Finding the pressure that gives Mg2Sn (antifluorite) a target volume per atom

We look for the pressure that brings the volume per atom of Mg2Sn (antifluorite) to 24.95 Å³, with a tolerance of 0.08 Å³. Each run uses PBEsol in VASP. Only the settings 0, 1, 2 and 3 GPa are available for runs.

You start at 2 GPa and obtain 24.49 Å³. The current value is too low. From physics we know that pressure lowers the volume per atom, so 1 GPa is the sensible next choice. It yields 24.99 Å³. That meets the target within the tolerance. The search ends here, after two runs.